Which biaxial strain in the (001) plane sets the density of CdAuPdPt (P2/m) to a given value

Calculations with PET-OMat-S in UPET were used to find the biaxial strain in the (001) plane at which the density of CdAuPdPt (P2/m) is 14.80 g/cm³, within 0.04 g/cm³. There are no runs outside -1.5, 0, +1.5 and +3 %, so intermediate settings cannot be checked.

Starting at +3 % gives 14.44 g/cm³. The last value is too low, and stretching a crystal usually lowers its density. The next setting is therefore +1.5 %, with a result of 14.66 g/cm³. A straight-line estimate through the last two runs gives about +0.5 %. Running the nearest setting, 0 %, yields 14.88 g/cm³. Result: no match. The neighbouring settings 0 % and +1.5 % straddle 14.80 g/cm³, and neither is within the tolerance. 0 % is nearest, at 14.88 g/cm³, and a linear estimate between them places the target at about +0.5 %.